# Screening crystals that contain gold for a given transverse speed of sound

Here we search 12 crystals that contain gold for a transverse speed of sound of 1.526 km/s, allowing 0.040 km/s. The calculations use SevenNet-0 in SevenNet and treat one candidate at a time.

The following table gives the mean nearest-neighbour distance for each candidate, as obtained in earlier calculations.

<table>
<tr><th>candidate</th><th>structure</th><th>mean nearest-neighbour distance (Å)</th></tr>
<tr><td>NiAuPd4Sn2</td><td>Pmmm</td><td>2.80</td></tr>
<tr><td>AlAuTeSe</td><td>R3m</td><td>2.52</td></tr>
<tr><td>Ni2AuSn3</td><td>P6_3/mmc</td><td>2.60</td></tr>
<tr><td>BaAuSi2Ge</td><td>I4mm</td><td>2.73</td></tr>
<tr><td>Cu2AuSn3</td><td>P6_3/mmc</td><td>2.66</td></tr>
<tr><td>K2CuAuO4</td><td>Amm2</td><td>2.08</td></tr>
<tr><td>BaAl2AuGe</td><td>I4mm</td><td>2.76</td></tr>
<tr><td>AuPd5Sn2</td><td>Amm2</td><td>2.81</td></tr>
<tr><td>CuAuSn2</td><td>P-3m1</td><td>2.72</td></tr>
<tr><td>Fe2Ni2AuPt3</td><td>Pmm2</td><td>2.59</td></tr>
<tr><td>ZrAu7Pt</td><td>Imm2</td><td>2.83</td></tr>
<tr><td>ScAu7Pt</td><td>Imm2</td><td>2.85</td></tr>
</table>

Earlier results for crystals that contain gold show that those with a larger mean nearest-neighbour distance mostly have a lower transverse speed of sound. We use this to guide the choice of candidates.

The calculation for ZrAu7Pt comes first and gives 0.835 km/s. We are below the target, and a crystal with a smaller mean nearest-neighbour distance comes next: Fe2Ni2AuPt3, at 2.59 Å. Its result is 1.845 km/s. From a linear estimate based on the last two runs, the target should lie at a mean nearest-neighbour distance near 2.67 Å. The closest candidate left is Cu2AuSn3, with 2.66 Å. Its result is 1.325 km/s. The last two results give a linear estimate. The target should lie at a mean nearest-neighbour distance of about 2.63 Å. Among those left, Ni2AuSn3 is closest at 2.60 Å. It yields 1.544 km/s. This crystal is the one we were looking for, so the search ends here.